Screening of crystals that contain aluminium for a target density

The search covers 14 crystals that contain aluminium, with the aim of finding a density of 5.1 g/cm³ (tolerance 0.1 g/cm³). Candidates were calculated one after another with PET-OMat-S in UPET 0.3.1. Each candidate is listed below with its mean atomic mass, which was available before the search.

| candidate | structure | mean atomic mass (u) |
|---|---|---|
| EuAlGa3 | I4mm | 77.6 |
| AlGa5Sb6 | Pm | 92.2 |
| AlB5N6 | P31m | 13.8 |
| AlIn4P5 | R3m | 64.1 |
| AlGaBiP | Pmm2 | 84.2 |
| AlGa2Sb2As | P3m1 | 80.8 |
| MnCr3AlGa | P4mm | 51.3 |
| YAl2Ge2 | P-3m1 | 57.6 |
| Y3ScAl2N6 | C2 | 37.5 |
| Al2GaB3N6 | P31m | 20.0 |
| ZnAl3 | Cu3Au type | 36.6 |
| ScAl2Ga2InN6 | Cm | 36.4 |
| ScNbAl2Sb2 | F222 | 72.6 |
| Al2In2SbAs2P | Cmmm | 73.3 |

Among crystals that contain aluminium, a higher mean atomic mass has mostly gone with a higher density in earlier results, and the selection was made accordingly. The first candidate is ScAl2Ga2InN6, with a density of 4.8 g/cm³. This is below the target, so a crystal with a higher mean atomic mass was chosen next: Y3ScAl2N6, whose mean atomic mass is 37.5 u. It gives 5.1 g/cm³. This crystal meets the criterion, and the search stops here.